Strain along the line at right angles to a shortest lattice vector under uniaxial stress required for a target minimum direct gap of In8Te2Se5S (single layer)

At which strain along the line at right angles to a shortest lattice vector under uniaxial stress does the minimum direct gap of In8Te2Se5S (single layer) reach 1.343 eV, within 0.020 eV? Calculations with PBE+D3(BJ) in CP2K answer this. Geometries come from a prior relaxation with PBEsol. The accessible settings are limited to -3, -1.5, 0, +1.5 and +3 %.

A first run at 0 % yields 1.550 eV. The result exceeds the target, and one run cannot show the way, so a run at +1.5 % follows. It yields 1.447 eV. A straight line through the last two runs reaches the target at about +3.0 %. The nearest available setting, +3 %, gives 1.337 eV. This meets the target within the tolerance, and no further runs are needed.